The volume per atom of HfSnSe2S2 (P3m1) depends on the strain along [11-20] under uniaxial stress. The setting at which it reaches 23.76 Å³, within 0.01 Å³, is located here by calculations with SevenNet-l3i5+D3(BJ) in SevenNet 0.13.0. Only the settings -2.25, -1.5, -0.75 and 0 % are accessible to calculation.

Starting at 0 %, one obtains 23.90 Å³. The next run uses −0.75 % and gives 23.83 Å³. This setting was chosen because the value so far was too high, and stretching a crystal usually gives it more volume. A linear estimate from the last two results places the target near −1.50 %. The run is therefore made at −1.5 %, the closest setting available, and yields 23.76 Å³. The deviation from the target is within the tolerance, and the search ends here.